### Screening crystals that contain germanium for a target cohesive energy

Among 10 crystals that contain germanium, one with a cohesive energy of 2.72 eV/atom, within 0.05 eV/atom, is sought. The cohesive energy is obtained with Hartree-Fock in VASP, one candidate per run. The calculations use geometries relaxed earlier with r2SCAN.

Each candidate's mean atomic mass is known beforehand and is given in the table below.

| candidate | structure | mean atomic mass (u) |
|---|---|---|
| Cd2SiGeN4 | I-4 | 48 |
| Ba2SiGeN4 | I-4 | 54 |
| Ca2SiGeO6 | Fm-3m | 28 |
| Sr2SiGeO6 | Fm-3m | 37 |
| Si4GeC5 | P3m1 | 25 |
| ZnGeO3 | R3c | 37 |
| Ca2SiGeN4 | I-4 | 30 |
| Mg2SiGeN4 | I-4 | 26 |
| Sr2SiGeN4 | I-4 | 41 |
| AgGeBO4 | I-4 | 36 |

The candidates are crystals that contain germanium. For such crystals that contain germanium, earlier results link a higher mean atomic mass with a lower cohesive energy in most cases. The choice relies on this link. The first candidate is Sr2SiGeO6, with a cohesive energy of 3.52 eV/atom. The result is too high, so the next candidate has a higher mean atomic mass: Ba2SiGeN4, at 54 u. It gives 2.60 eV/atom. The result is too low, so the next candidate has a lower mean atomic mass: Cd2SiGeN4, at 48 u. It gives 2.11 eV/atom. For Cd2SiGeN4, the result departs from the rule of thumb and moves away from the target. Factors besides mean atomic mass play a role here. The search proceeds. To bring the value up, Sr2SiGeN4 is calculated next, with a lower mean atomic mass of 41 u. It yields 2.74 eV/atom. This is within the tolerance. The search ends after four runs with this crystal.